Which of 8 crystals that contain carbon has a minimum direct gap of 2.166 eV, within 0.090 eV? The minimum direct gap is calculated with HSE06 in VASP, one candidate at a time.

Values of volume per atom for the candidates are known from earlier calculations and are given in the following table.

| candidate | structure | volume per atom (Å³) |
|---|---|---|
| CdCN2 | R-3m | 13.422 |
| InSiCN | P3m1 | 12.515 |
| Ga4SeC2S | I-4 | 16.413 |
| ZnCN2 | R-3m | 10.810 |
| Cd2HgC3N6 | C2/m | 13.681 |
| GaSiCN | P3m1 | 10.709 |
| SiC | P6_3mc | 10.262 |
| Si3GeC2 | Cmc2_1 | 13.101 |

The selection was guided by earlier results for crystals that contain carbon, according to which those with a larger volume per atom mostly have a smaller minimum direct gap.

First run, Cd2HgC3N6: minimum direct gap 2.717 eV. To bring the value down, Ga4SeC2S is calculated (volume per atom 16.413 Å³, larger): 2.248 eV. With this result the search ends, since this crystal is the one being looked for.